Selecting from crystals of four elements by effective electron mass

The goal is an effective electron mass of 0.29 mₑ, within 0.03 mₑ. We test 11 crystals of four elements one by one, using LDA in SIESTA 5.4.2. Before these calculations, all structures had been relaxed with r2SCAN.

Earlier calculations provide the following values of band gap.

| candidate | structure | band gap (eV) |
|---|---|---|
| SrHfAl2O6 | R32 | 3.7 |
| Sr2NbAlO6 | P4/mmm | 0.4 |
| NaIn2AgSe4 | Pc | 0.4 |
| CaHf2PbO6 | Amm2 | 3.2 |
| Al2GaInO6 | Cm | 2.1 |
| Sc2GaInO6 | R3 | 3.2 |
| AlGa4In3P8 | Pm | 1.0 |
| ScAlGa2N4 | Pm | 2.9 |
| Cd6TeSeS4 | Cm | 0.3 |
| Sc2AlBiO6 | R3 | 2.5 |
| Al2PbB2O7 | R32 | 4.3 |

This trend holds for crystals of four elements in earlier results: a larger band gap mostly means a larger effective electron mass. It guides the next choice.

1. First, Cd6TeSeS4: the effective electron mass is 0.07 mₑ.
2. Below the target, the search moves to a larger band gap and takes AlGa4In3P8 (1.0 eV). This gives 0.11 mₑ.
3. A linear estimate from the last two results points to a band gap near 4.2 eV. The closest remaining candidate is Al2PbB2O7 (4.3 eV). Its result is 1.62 mₑ.
4. This is too high, so a crystal with a smaller band gap is next: Al2GaInO6, with 2.1 eV. It gives 0.29 mₑ.

The result is close enough to 0.29 mₑ, so this is the crystal looked for.